### Finding the pressure at which BaCuSnO4 (I4mm) reaches a wanted volume per atom

At which pressure does the volume per atom of BaCuSnO4 (I4mm) reach 13.555 Å³, within 0.040 Å³? We answer this with PBEsol calculations in VASP 6.6.1. Runs can be performed at 0, 2.5, 5 and 10 GPa, but not at any intermediate setting.

At 10 GPa, the first result is 12.688 Å³. The value we have is too low, and pressure lowers the volume per atom. This places the next run at 2.5 GPa, which returns 13.313 Å³.

The last two runs suggest, on a straight line, a setting of about -0.4 GPa. We use 0 GPa and get 13.565 Å³. This is within the tolerance, so the search ends here after three runs.